A Young's modulus of 57.9 GPa, within 10.0 GPa, was sought among 12 crystals that contain aluminium by calculating one candidate at a time with MACE-MPA-0+D3(BJ) in MACE 0.3.16.

The candidates are listed below together with their mean nearest-neighbour distance, as determined in earlier calculations.

```
candidate     structure  mean nearest-neighbour distance (Å)
Lu2AlGaIn2N6         Pm                                2.186
CaZrAl2O6        P4/mmm                                1.969
Mg4NbAlO8           I-4                                1.864
YAlGa2N4           Cmm2                                1.958
Al2PN              P3m1                                2.034
La2LuAlO6          C2/m                                2.032
Al2SeS            P-6m2                                2.381
Al3InO6              Pc                                1.903
Al2GaP3            Imm2                                2.357
AlIn3Hg2Te8          C2                                2.754
ScAl5N6             R32                                1.909
Al2Ga2InSb5         R3m                                2.668
```

Earlier results for crystals that contain aluminium show that those with a larger mean nearest-neighbour distance mostly have a lower Young's modulus. This relation was used to guide the choice of candidates.

1. The first candidate is YAlGa2N4, whose Young's modulus was calculated as 138.6 GPa.
2. This result is too high, so a candidate with a larger mean nearest-neighbour distance was taken next: Lu2AlGaIn2N6, with a mean nearest-neighbour distance of 2.186 Å. It gave 276.9 GPa.
3. Contrary to expectation, the result for Lu2AlGaIn2N6 lies further from the target, so the mean nearest-neighbour distance alone is not decisive. Further candidates were then calculated. As the value exceeded the target, AlIn3Hg2Te8, whose mean nearest-neighbour distance is larger at 2.754 Å, was calculated next and gave 36.6 GPa.
4. The two most recent results, joined by a straight line, point to a mean nearest-neighbour distance of roughly 2.704 Å. Al2Ga2InSb5, with 2.668 Å, is the nearest remaining candidate, and its calculation gave 60.5 GPa.

The search was accordingly concluded, this crystal being the one that was looked for.